The search covers 9 crystals of four elements, looking for a maximum zone-centre phonon frequency without LO shift of 174.4 cm⁻¹ give or take 20.0 cm⁻¹. Each candidate is calculated in turn, with PET-OMAD-S in UPET.

The mean atomic mass of each candidate is already known and is listed below.

```
candidate	structure	mean atomic mass (u)
Hf3Nb2CN4	R-3m	78.93
K2InBiI6	Fm-3m	116.34
ZrHfNb2N4	P-6m2	63.94
VW3Si6Ge2	C2/m	76.35
TiTa2Al8Mo	Imm2	60.13
Y2ScAlN4	Cmmm	38.22
Cd4Pb2Te3Se3	P3m1	123.65
Na2Mg2SeC	Pmm2	30.93
Sc2ZrS2N2	P-6m2	39.04
```

Earlier results for crystals of four elements show that those with a higher mean atomic mass mostly have a lower maximum zone-centre phonon frequency without LO shift. This guides the choice here, though the rule is drawn from crystals of four elements only.

For TiTa2Al8Mo, the first candidate, the maximum zone-centre phonon frequency without LO shift is 366.5 cm⁻¹. Since the value is too high, Hf3Nb2CN4 is chosen for its higher mean atomic mass of 78.93 u. Its result is 663.3 cm⁻¹. For Hf3Nb2CN4, the result moved away from the target rather than towards it. Mean atomic mass is therefore not the whole story. The search continues. Since the value is too high, Cd4Pb2Te3Se3 is chosen for its higher mean atomic mass of 123.65 u. Its result is 181.5 cm⁻¹. That result meets the target of 174.4 cm⁻¹, and the search stops after three runs.